# Target minimum direct gap for AlAs (zinc blende): search over pressure

The aim is to find the pressure at which AlAs (zinc blende) has a minimum direct gap of 2.81 eV, to within 0.02 eV. Calculations use G0W0@PBE in ABINIT 10.8.3. All crystals entered the calculations in structures previously relaxed with PBEsol. Only the settings 0, 1, 2 and 3 GPa can be computed, and the search is restricted to them.

At 0 GPa, the first result is 2.70 eV. Run one was made at the edge of the available settings. Its value was too low, which leaves settings on one side only. Setting 2 GPa comes next and gives 2.93 eV. A straight line through the last two runs reaches the target at about 1.0 GPa. The nearest available setting is 1 GPa, which gives 2.82 eV. The result is close enough to 2.81 eV, and no further runs are needed.